At which pressure does the density of Si2GeN4 (R3m) come to 4.96 g/cm³, within 0.01 g/cm³? This is determined from MACE-MPA-0 calculations carried out in MACE 0.3.16. Runs can be performed at 0, 4, 8 and 16 GPa and at no other settings.

At 16 GPa, the first calculation yields 5.15 g/cm³. The current value is too high. It is known that pressure raises the density. The search therefore moves to 8 GPa, which yields 5.03 g/cm³. Linear estimation from the last two results places the target near 3.3 GPa. The closest setting available is 4 GPa, where the value is 4.96 g/cm³. Since this is within the tolerance, the search terminates here, having required three runs.